Among 10 crystals that contain magnesium, we look for a mean nearest-neighbour distance of 2.884 Å, allowing a tolerance of 0.050 Å. The mean nearest-neighbour distance is computed with CHGNet 0.3.0 in the chgnet package, one candidate at a time.

As a guide, the known values of the mean atomic mass are listed below for each candidate.

| candidate | mean atomic mass (u) |
|---|---|
| MgCu2SnS4 (P-3m1) | 50 |
| MgSeO4 (Cmcm) | 28 |
| MgAg (CsCl type) | 66 |
| MgH2 (rutile) | 9 |
| MgTe (wurtzite) | 76 |
| MgCu2SnS4 (I-4) | 50 |
| Mg14AlGa (Amm2) | 27 |
| MgCd2O3 (P3m1) | 50 |
| MgZnO2 (Pmc2_1) | 30 |
| MgIn (WC type) | 70 |

For crystals that contain magnesium, earlier results indicate that the mean nearest-neighbour distance is mostly larger when the mean atomic mass is higher. The search makes use of this.

1. For MgIn, the first candidate, the mean nearest-neighbour distance comes out as 3.134 Å.
2. Since the result is too high, the next candidate should have a lower mean atomic mass. We choose MgAg, with 66 u, and obtain 2.892 Å.

With this result, the crystal sought has been found, after two runs in total.